### In-plane stress of W3MoO12 (I4mm) as a function of biaxial strain in the (110) plane

For W3MoO12 (I4mm), the biaxial strain in the (110) plane is sought at which the in-plane stress equals 1.9 GPa within 0.4 GPa. All runs use PET-MAD-S 1.6 in UPET 0.3.1. The data cover the settings -2, -1, +1 and +2 % and no others.

A first calculation at -1 % returns -2.0 GPa. It is known that more stretching needs more tensile stress. With the current value too low, the next run uses +1 % and yields 1.8 GPa. That result meets the target of 1.9 GPa within the tolerance, so no further runs are needed.